The target is a Young's modulus of 146 GPa, within 5 GPa, and the candidates are 10 crystals of space group C2/c that contain oxygen. Calculations with PBEsol in VASP 6.6.1 are run for one of them at a time. Earlier calculations give the formation energy of each candidate, as listed below.

```json
[
  {"candidate": "YNbO4", "formation energy (eV/atom)": -3.3016},
  {"candidate": "MgSe2O5", "formation energy (eV/atom)": -1.4055},
  {"candidate": "NaLiNb2O6", "formation energy (eV/atom)": -2.6033},
  {"candidate": "NaSbO2", "formation energy (eV/atom)": -1.5693},
  {"candidate": "CaSi2O5", "formation energy (eV/atom)": -3.0065},
  {"candidate": "CaCdSi2O6", "formation energy (eV/atom)": -2.6369},
  {"candidate": "CsLuC2O6", "formation energy (eV/atom)": -2.2079},
  {"candidate": "MgZnSi2O6", "formation energy (eV/atom)": -2.5869},
  {"candidate": "LaNbO4", "formation energy (eV/atom)": -3.2644},
  {"candidate": "NbAlO4", "formation energy (eV/atom)": -2.8955}
]
```

Earlier results for crystals of space group C2/c that contain oxygen show that those with a higher formation energy mostly have a lower Young's modulus, and this guides the choice.

The first candidate is NaSbO2, and its Young's modulus comes out as 59 GPa. That is too low, so we turn to a crystal with a lower formation energy: MgZnSi2O6, whose formation energy is -2.5869 eV/atom. It gives 149 GPa. This crystal satisfies the requirement, and we can stop after two runs.